The task is to find the pressure giving ScGaCu2O4 (P-3m1) a band gap of 2.21 eV, to within 0.02 eV. Runs are done with G0W0@PBE in VASP. The crystal structures were relaxed beforehand with PBEsol. Runs are possible only at 0, 3, 6 and 12 GPa.

At 3 GPa, the first run gives 2.31 eV. This is too high, and one run does not show which way to go, so a second run follows at 12 GPa. It gives 2.57 eV. The last two runs, joined by a straight line, point to about -0.5 GPa. The nearest setting available is 0 GPa, which gives 2.21 eV. That lies within tolerance of the target of 2.21 eV. The search ends after three runs.